Selecting from crystals that contain silicon by minimum direct gap

The task is to find, among 15 crystals that contain silicon, one whose minimum direct gap equals 2.21 eV within 0.20 eV. Calculations with revTPSS in VASP 6.6.1 are done one candidate at a time. Each structure had first been relaxed with a different method, PBEsol. For every candidate, the mean atomic mass is already known. The table lists it.

```
candidate,structure,mean atomic mass (u)
MgSiP2,Pna2_1,28.58
MgSiN2,Pna2_1,20.10
Li2SiPbO4,P3_121,39.15
ZrSi3O8,P3m1,25.29
SiGeSn2O8,I-4,38.84
Zr2Si3C5,R3m,32.68
MgSiN2,P3m1,20.10
SiO2,P2_1,20.03
Si2GeN4,P2_1/m,26.40
SiO2,P2_13,20.03
SiO2,P4_12_12,20.03
ZrSi4C5,P3m1,26.36
Si3GeO8,P3m1,23.74
Si2GeSnO8,Immm,31.29
SiGeO4,Ima2,27.45
```

Earlier results for crystals that contain silicon show a pattern. Those with a higher mean atomic mass mostly have a smaller minimum direct gap. This guides the choice of candidates.

1. The starting candidate is Si3GeO8. The value obtained is 5.08 eV.
2. The result lies above the target. We therefore turn to a crystal with a higher mean atomic mass: Zr2Si3C5, at 32.68 u. Its value is 1.17 eV.
3. A straight line through the two latest results suggests a mean atomic mass of about 30.30 u. Since Si2GeSnO8 lies nearest, at 31.29 u, it is calculated next. The value is 2.67 eV.

The search ends here without a match. The results so far, together with the rule that guided the search, place the wanted crystal at a mean atomic mass between 31.29 u and 32.68 u. None of the untried candidates lies in that range. The closest result was that of Si2GeSnO8, at 2.67 eV.